Which of 9 crystals of space group Pnma reaches a minimum direct gap of 1.888 eV, within 0.080 eV? To answer this, the minimum direct gap is computed with r2SCAN+rVV10 in VASP for one candidate at a time. Each candidate's mean nearest-neighbour distance has been calculated before, and the table below summarizes these results.

| candidate | mean nearest-neighbour distance (Å) |
|---|---|
| SnICl | 2.772 |
| HgO | 2.060 |
| GeICl | 2.502 |
| ScGaO3 | 1.983 |
| AlGaO3 | 1.830 |
| SnI2 | 3.004 |
| Bi2Te3 | 2.987 |
| SnBr2 | 2.814 |
| BiSeI | 2.897 |

In earlier results for crystals of space group Pnma, crystals whose mean nearest-neighbour distance is larger mostly have a minimum direct gap that is smaller, which serves as a guide for the selection.

For Bi2Te3, the first crystal calculated, the minimum direct gap is 0.761 eV.

The result falls short of the target, so the search moves to GeICl, whose mean nearest-neighbour distance of 2.502 Å is smaller. It gives 2.765 eV.

Following a straight line through the previous two results, the target should lie at a mean nearest-neighbour distance near 2.714 Å. Of the crystals not yet calculated, SnICl (2.772 Å) is closest, giving 2.738 eV.

With the last result too high, BiSeI is chosen next for its larger mean nearest-neighbour distance of 2.897 Å. Its calculation gives 1.848 eV.

The calculation for BiSeI gives 1.848 eV, which meets the target. In total, four runs were needed.